Which of 11 crystals that contain cobalt has a net spin moment per atom of 0.504 μB, within 0.050 μB? The net spin moment per atom was calculated for one candidate at a time with PBEsol in VASP 6.6.1. The table below gives, for each candidate, the volume per atom obtained in earlier calculations.

```
candidate,structure,volume per atom (Å³)
CoCuPt2,I-4m2,13.157
FeCoNiPt,Imm2,11.904
Co4Ni,C2/m,10.359
InCoAu2,P3m1,16.510
Mn2Al4CoCu,Pmmm,12.312
Ti2VCo2Ge,P-6m2,13.027
Al3Co,R-3m,14.031
Mn3GaCo4,I4/mmm,11.123
Co8NiMo,P3m1,10.930
Fe3Co3Pt2,Pmmm,12.061
MnCo5NiPt,Immm,11.244
```

Within crystals that contain cobalt, the volume per atom and the net spin moment per atom have mostly moved in opposite directions in earlier results, those with a larger volume per atom having a smaller net spin moment per atom. The next candidate is chosen accordingly.

The first candidate is Fe3Co3Pt2, whose net spin moment per atom comes out as 1.717 μB.

The next candidate is InCoAu2, selected for its larger volume per atom of 16.510 Å³, since the previous value was too high. Its result is 0.375 μB.

As the result falls short of the target, the search moves to a smaller volume per atom. The next candidate, Al3Co (14.031 Å³), yields 0.114 μB.

With Al3Co, the result departed from the target despite the rule of thumb. Other factors besides the volume per atom evidently play a part, and the search goes on. The next candidate is Ti2VCo2Ge, selected for its smaller volume per atom of 13.027 Å³, since the previous value was too low. Its result is 0.221 μB.

The value lies below the target. Mn2Al4CoCu, whose volume per atom is smaller at 12.312 Å³, is therefore calculated next and gives 0.525 μB.

This crystal meets the target within the tolerance and is the one sought.